At which biaxial strain in the (0001) plane does Re (hcp) reach a basal-plane phonon-limited resistivity at 300 K of 24.7 μΩ cm, within 0.7 μΩ cm? I worked this out with PBEsol calculations in the unnamed plane-wave code. Only -2.4, -1.2, 0, +1.2 and +2.4 % are available as settings for these runs.

The run at -1.2 % came first, with 12.2 μΩ cm. Since the value was too low and a single run gives no direction, I tried 0 % next and got 14.2 μΩ cm. Moving further in the same direction, to +1.2 %, gave 18.7 μΩ cm. A straight line through the last two runs reaches the target at about +2.8 %. The nearest setting available is +2.4 %, which gave 24.3 μΩ cm. This lands close enough to the target of 24.7 μΩ cm, and the search ended after four runs.